The volume per atom of TiAl2CoNi2 (P3m1) as a function of biaxial strain in the (0001) plane: search for the target value

The biaxial strain in the (0001) plane at which the volume per atom of TiAl2CoNi2 (P3m1) reaches 12.407 Å³ within 0.030 Å³ is sought. It is determined by PBEsol calculations with CP2K 2026.2. Results can be obtained at 0, +1, +2 and +3 % and at no intermediate or additional settings.

The calculation at +3 % yields 12.605 Å³.

It is known that stretching a crystal usually gives it more volume. With the current value too high, +1 % was therefore chosen next, and 12.243 Å³ was obtained.

Linear estimation from the last two runs gives about +1.9 %. The run is made at +2 %, the closest available, with the result 12.422 Å³.

Since the target is reached within the tolerance, the search is complete.